This search looks for the pressure that brings the lattice parameter a of Mo (bcc) to 3.1437 Å, to within 0.0020 Å, using PBE calculations in Quantum ESPRESSO 7.5. The workflow accepts 0, 2, 4, 6 and 8 GPa as settings and no others.

The first run, at 0 GPa, gives 3.1582 Å. 2 GPa is chosen next because the value is too high and pressure usually shortens the lattice parameters. The calculation returns 3.1502 Å. A straight line through the last two runs reaches the target at about 3.6 GPa. The nearest available setting is 4 GPa, which gives 3.1425 Å. The target of 3.1437 Å is met within the tolerance after three runs.